The question is at which pressure the volume per atom of MgZnIN (R3m) equals 15.3 Å³, to within 0.1 Å³. It is answered by MACE-MPA-0 calculations carried out in MACE. Runs are available only at the following settings: 0, 4, 8, 12 and 16 GPa.

First run: setting 0 GPa, result 17.4 Å³.
As pressure lowers the volume per atom, a value that is too high indicates on which side to continue. The next run uses 8 GPa and yields 15.9 Å³.
A straight line through the last two runs reaches the target at about 11.2 GPa. The nearest available setting is 12 GPa, which gives 15.3 Å³.
The result agrees with the target of 15.3 Å³ within the tolerance. The search is complete after three runs.

The table records each run in the sequence in which it was performed.

| pressure (GPa) | volume per atom (Å³) |
|---|---|
| 0 | 17.4 |
| 8 | 15.9 |
| 12 | 15.3 |